Which of these 8 crystals with the cubic perovskite structure has a shear modulus of 98.87 GPa, within 3.00 GPa? To find out, I calculate the shear modulus for one candidate at a time with SevenNet-l3i5 in SevenNet 0.13.0.

The table below lists the formation energy for each candidate, taken from earlier calculations.

| candidate | formation energy (eV/atom) |
|---|---|
| LaAuO3 | -1.39 |
| GeSnO3 | -0.92 |
| SrHfO3 | -3.37 |
| RbPbBr3 | -1.34 |
| MgTiO3 | -2.51 |
| CaCuH3 | -0.31 |
| LaAlSe3 | -1.16 |
| KHgCl3 | -1.14 |

Earlier results for crystals with the cubic perovskite structure show that those with a higher formation energy mostly have a lower shear modulus, so I used that to guide the choice.

Starting with GeSnO3, the result was 65.26 GPa. The result lies below the target. The next candidate was LaAuO3, with a lower formation energy of -1.39 eV/atom, and it gave 42.03 GPa. Here the rule of thumb failed: LaAuO3 moved the result away from the target. Other things besides the formation energy play a part, and the search went on. Since the result is below the target, I moved to a lower formation energy and took SrHfO3 (-3.37 eV/atom), which gave 96.82 GPa. Since that is close enough to 98.87 GPa, this crystal is the one the search was meant to find, and the search ends after three runs.